**Matching a wanted band gap within crystals that contain gallium**

The task is to find, among 15 crystals that contain gallium, one with a band gap of 1.121 eV (within 0.100 eV). Candidates are calculated one by one using r2SCAN in the unnamed code. Before the calculations, each structure was relaxed with PBEsol. The table below gives the mean atomic mass of each candidate, which is known beforehand.

| candidate | structure | mean atomic mass (u) |
|---|---|---|
| AlGa2InBi3As | Cm | 123 |
| K2Mg3Ga3 | R3m | 45 |
| Al2GaInN4 | I-4 | 37 |
| Ga2Pd3PtGe2 | Pm | 100 |
| Al3GaIn2N6 | Cm | 39 |
| Ga2In2AsP3 | Cm | 67 |
| AlGa2In3As6 | P3m1 | 80 |
| Ga2InAsP2 | Imm2 | 65 |
| Ga2In2BiP3 | Cm | 84 |
| GaInC3N6 | R3c | 28 |
| GaInAs2 | Pmc2_1 | 84 |
| Sc2AlGaO6 | Cm | 28 |
| AlGaAg2As2I2 | C2 | 90 |
| Al2Ga4Sb2PN3 | Pm | 54 |
| LuGaO3 | R3 | 59 |

The choice is guided by earlier results for crystals that contain gallium. There, crystals with a higher mean atomic mass mostly had a smaller band gap.

The first candidate is Sc2AlGaO6. Its band gap comes out at 3.498 eV. The last result sits above the target. Next comes AlGa2In3As6, with its higher mean atomic mass of 80 u, and it gives 0.330 eV. Drawing a straight line through the last two results, the target should lie near a mean atomic mass of 67 u. The closest remaining candidate is Ga2In2AsP3 (67 u), which gave 1.128 eV. This is the crystal we were looking for, so the search stops here.